The ionisation energy was to come to 6.03 eV, within 0.05 eV, for one of 14 films with (110) faces. The candidates were calculated singly with HSE06 in VASP 6.6.1. Relaxation of the structures had been done with PBE, ahead of the calculations listed here. Each candidate's band gap, known from previous calculations, is shown in the table below.

```json
[
  {"candidate": "Al2AsP(110)", "crystal structure": "–", "film": "8 Å, As at the surface", "band gap (eV)": 1.89},
  {"candidate": "BAs(110)", "crystal structure": "zinc blende", "film": "10.2 Å", "band gap (eV)": 1.19},
  {"candidate": "InN(110)", "crystal structure": "zinc blende", "film": "7.1 Å", "band gap (eV)": 1.31},
  {"candidate": "BeSiN2(110)", "crystal structure": "I-42d", "film": "7.2 Å", "band gap (eV)": 3.61},
  {"candidate": "CuInS2(110)", "crystal structure": "I-42d", "film": "3.9 Å", "band gap (eV)": 2.30},
  {"candidate": "KCl(110)", "crystal structure": "rock salt", "film": "6.8 Å", "band gap (eV)": 5.26},
  {"candidate": "AlP(110)", "crystal structure": "zinc blende", "film": "5.8 Å", "band gap (eV)": 1.09},
  {"candidate": "MgTe(110)", "crystal structure": "zinc blende", "film": "20.7 Å", "band gap (eV)": 3.19},
  {"candidate": "SiC(110)", "crystal structure": "zinc blende", "film": "15.5 Å, H-capped", "band gap (eV)": 2.61},
  {"candidate": "HfC(110)", "crystal structure": "zinc blende", "film": "14.3 Å", "band gap (eV)": 0.82},
  {"candidate": "GeSe2(110)", "crystal structure": "I-42d", "film": "10.7 Å", "band gap (eV)": 2.34},
  {"candidate": "BP(110)", "crystal structure": "zinc blende", "film": "8.0 Å", "band gap (eV)": 1.41},
  {"candidate": "SiS2(110)", "crystal structure": "I-42d", "film": "9.5 Å", "band gap (eV)": 3.50},
  {"candidate": "Na2HgO2(110)", "crystal structure": "–", "film": "7 Å, Hg at the surface", "band gap (eV)": 3.39}
]
```

Previous results for films with (110) faces indicated that the ionisation energy mostly rose with the band gap, those with a larger band gap having a higher ionisation energy. The search followed this. InN(110) came first and gave an ionisation energy of 5.91 eV. Being too low, the result pointed to a larger band gap. Al2AsP(110) (1.89 eV) was calculated next and gave 5.95 eV. By a straight line through the last two points, the target lay at a band gap of about 3.05 eV. Among the remaining candidates MgTe(110) was nearest (3.19 eV) and gave 6.39 eV. A linear estimate from the last two results pointed to a band gap of about 2.13 eV. The nearest remaining candidate was CuInS2(110) (2.30 eV), which gave 6.03 eV. The crystal sought had been found, after four runs.